# Finding the share of As replaced by P that gives InAs (zinc blende) a chosen lattice parameter a

We want to find the share of As replaced by P at which InAs (zinc blende) has a lattice parameter a of 5.88 Å, with a tolerance of 0.01 Å. To do this, we run PBEsol calculations in the unnamed plane-wave code at several settings. Only a fixed set of settings is available for the runs, namely 0, 25, 50, 75 and 100 %.

Our first calculation is at 50 %. The result is 5.98 Å.

The value is too high so far. Since one result says nothing about the direction, we try a second setting, 100 %, and obtain 5.88 Å.

The value is within the tolerance, which completes the search after two runs.